To find out which biaxial strain in the (10-10) plane gives HfWN2 (P-6) a volume per atom of 11.28 Å³, within 0.02 Å³, we carry out a series of LDA calculations in SIESTA. Calculations are available only at the following settings: -1.6, -0.8, 0, +0.8 and +1.6 %.

Starting at 0 %, the result is 11.17 Å³. With the result too low, we can rely on a simple physical fact: stretching a crystal usually gives it more volume. The setting that this suggests next is +0.8 %, and it gives 11.28 Å³. This is within the tolerance, so the search ends here after two runs.